The task was to set the biaxial strain in the (001) plane so that FeCo3 (C2/m) had a density of 8.79 g/cm³, within 0.01 g/cm³. Calculations with SevenNet-0 in SevenNet answered it. The answer had to come from runs at -2.4, -1.2, 0, +1.2 and +2.4 %. Those were the only settings allowed.

The first run was at -2.4 %. It gave 8.87 g/cm³.
So far the result was too high. It is known that stretching a crystal usually lowers its density. That pointed to -1.2 % as the next setting. The run gave 8.79 g/cm³.
The target was 8.79 g/cm³, and this result fell within the tolerance. The search ended.